The minimum optical phonon frequency of ZrAlB4 (Pmmm) should come to 137 cm⁻¹ (tolerance 2 cm⁻¹). The biaxial strain in the (001) plane is varied, and each setting is calculated with PBE in GPAW 26.7.0. The available settings are -1, 0, +1 and +2 %, and no others can be run.

Beginning with 0 %, the value comes out at 151 cm⁻¹. Since the value is too high and the trend is unknown, a test run follows at -1 %: 166 cm⁻¹. Straight-line estimate: +0.9 %. The run at +1 %, nearest to it, yields 136 cm⁻¹. Close enough to 137 cm⁻¹. Stopped after three runs.